Among 9 crystals that contain tin, we look for a minimum direct gap of 1.792 eV. A deviation of up to 0.090 eV is accepted. Candidates are calculated one by one with HSE06@PBE, using GPAW. Before these calculations, the structures had been relaxed with PBEsol.

Known in advance: the mean atomic mass of each candidate. Here it is:

```
candidate           mean atomic mass (u)
GeSn6C5 (R3)                          70
Si2SnPbO8 (Imm2)                      43
Si3SnC4 (Amm2)                        31
Hf2GeSnO8 (Cmmm)                      56
SnPb4Te5 (C2/m)                      159
Cs2Sn2I3Br3 (Cmmm)                   112
BaSnTe2 (R-3m)                       128
HfSn5N8 (F-43m)                       63
KSnAs (P6_3mc)                        78
```

We use a trend from earlier results. In crystals that contain tin, the minimum direct gap is mostly smaller when the mean atomic mass is higher.

1. We calculate Hf2GeSnO8 first. It gives 3.799 eV.
2. The result is above the target. Next: a crystal with a higher mean atomic mass, namely BaSnTe2 (128 u). Result: 1.735 eV.

This is the crystal we wanted. It took two runs.